## Which of the crystals that contain calcium has the wanted formation energy

Below, 10 crystals that contain calcium are examined one at a time until one has a formation energy within 0.10 eV/atom of -0.57 eV/atom. Each formation energy is calculated with r2SCAN in VASP 6.6.1. The table below lists the volume per atom of each candidate, taken from earlier calculations.

| candidate | volume per atom (Å³) |
|---|---|
| CaSiF6 (Fm-3m) | 15.29 |
| CaCO3 (Ama2) | 12.31 |
| CaAl2 (P6/mmm) | 22.88 |
| CaCu2Sn2 (P4/nmm) | 21.02 |
| BaSr3Ca2Mo2O12 (P-4m2) | 14.29 |
| Ca3LaPb8 (P-4m2) | 33.68 |
| CaCN2 (R-3m) | 14.56 |
| Ca2Mn3O8 (C2/m) | 11.54 |
| Ca2LaRuO6 (R-3) | 14.06 |
| CaSi (Cmcm) | 23.77 |

For crystals that contain calcium, earlier results suggest that a larger volume per atom usually comes with a higher formation energy, and the search follows this. Starting with Ca2LaRuO6, we obtain -2.67 eV/atom. Since the value falls short of the target, CaSi was taken next because of its larger volume per atom of 23.77 Å³. The result is -0.60 eV/atom. This crystal meets the target of -0.57 eV/atom, and the search stops after two runs.